Finding the right biaxial strain in the (010) plane for a chosen band gap in Zn2CdHgS4 (Cm)

We look for the biaxial strain in the (010) plane that gives Zn2CdHgS4 (Cm) a band gap of 1.217 eV, within 0.004 eV. Each run is an r2SCAN calculation in Quantum ESPRESSO. Runs were possible at a fixed set of settings only. These were -3.6, -2.4, -1.2 and 0 %.

The search begins at 0 %, with a result of 1.174 eV. The search began at an extreme setting. The result came out too low. Only settings on one side can raise it, so -2.4 % is next. The new value is 1.239 eV.

Draw a straight line through the last two points. It reaches the target near -1.6 %. At -1.2 %, the nearest option, the result is 1.216 eV. The target is reached, and the search ends after three runs.